The aim was to identify the share of Ni replaced by Pd at which LaNi5 (P6/mmm) has a density of 10.040 g/cm³, within 0.080 g/cm³. To this end, PBEsol calculations were carried out with Quantum ESPRESSO 7.5. No runs are possible at settings other than 0, 20, 60, 80 and 100 %.

At 20 %, a value of 9.143 g/cm³ was obtained.

The first result is below the target, so a second point at 80 % was calculated to find the direction of change. A value of 10.069 g/cm³ was obtained. With this value, the target is reproduced within the tolerance, and the search was terminated.